# Which biaxial strain in the (001) plane gives KMgH3 (cubic perovskite) the band gap we want?

For KMgH3 (cubic perovskite), which biaxial strain in the (001) plane gives a band gap of 2.302 eV, within 0.005 eV? I find out by running PBEsol calculations in FLEUR. I can only run the calculations at -0.75, 0, +0.75 and +1.5 %, so the answer must be picked from these settings.

My first run, at 0 %, gives 2.380 eV. Too high, but from one point I do not know which way to move. A second run at +0.75 % gives 2.341 eV.

A straight line through the last two runs reaches the target at about +1.50 %. The nearest setting available is +1.5 %, and it gives 2.305 eV. The result lies within the tolerance, so I am done after three runs.